**Strain along [1-100] under uniaxial stress as a route to a target volume per atom in BaSrZrHfO6 (R-3m)**

Task: find the strain along [1-100] under uniaxial stress that gives BaSrZrHfO6 (R-3m) a volume per atom of 14.505 Å³, within 0.010 Å³. The answer comes from PET-MAD-S 1.6 calculations done in UPET. The available settings are -2, -1, 0, +1 and +2 %, and no others can be run.

Starting at 0 %, the calculation gives 14.404 Å³. The current result is too low, and stretching a crystal usually gives it more volume. The search therefore continues with +1 %, which gives 14.474 Å³. The last step went the right way but not far enough. The next run, further on at +2 %, gives 14.545 Å³. Among the available settings, none hits the target. The results for +1 % and +2 % bracket 14.505 Å³, and these two settings are neighbours. The better of them is +1 %, with 14.474 Å³. By linear interpolation, the target would be reached at roughly +1.4 %.